**Matching a target Fermi velocity within crystals of space group R-3m**

Which of 13 crystals of space group R-3m has a Fermi velocity of 4.665 ×10⁵ m/s, within 0.100 ×10⁵ m/s? I calculate the Fermi velocity with PBEsol in GPAW 26.7.0, one candidate at a time. I took the structures from an earlier relaxation with PBE. I start from the known mean atomic mass of the candidates, listed here.

\begin{tabular}{lr}
\hline
candidate & mean atomic mass (u) \\
\hline
CoPdO2 & 49 \\
IrMo & 144 \\
NiPd & 83 \\
TaNb & 137 \\
AuPd & 152 \\
LiNiO2 & 24 \\
SnBi & 164 \\
TiCu & 56 \\
NbCu & 78 \\
CoAg & 83 \\
CuRh & 83 \\
NiPt & 127 \\
Cd2AsBr & 95 \\
\hline
\end{tabular}

The choice follows what earlier results show for crystals of space group R-3m, namely that the Fermi velocity tends to rise with the mean atomic mass.

My first run is for AuPd, and the result is 4.903 ×10⁵ m/s.

The result is above the target. Next is IrMo, with a lower mean atomic mass of 144 u, which gives 6.180 ×10⁵ m/s.

The rule of thumb fails for IrMo: its result is further from the target. So the mean atomic mass does not settle it, and I keep searching. To bring the value down, a lower mean atomic mass was needed. NiPt, at 127 u, was calculated and returned 3.188 ×10⁵ m/s.

The straight line through the last two results crosses the target at a mean atomic mass near 135 u. The nearest candidate still open is TaNb, with 137 u, and its result is 4.673 ×10⁵ m/s.

This crystal meets the target, and I end the search.